At which biaxial strain in the (010) plane does the volume per atom of Ta2W3 (Fmmm) reach 16.35 Å³, within 0.03 Å³? EAM calculations in LAMMPS are used to find out. The accessible settings are limited to -1.2, 0, +1.2 and +2.4 %.

We start at 0 % and obtain 16.57 Å³. The search moves to -1.2 %, because the value is too high and stretching a crystal usually gives it more volume. The result there is 16.34 Å³. With the result this close to 16.35 Å³, within the tolerance, no further runs are needed. The search took two runs.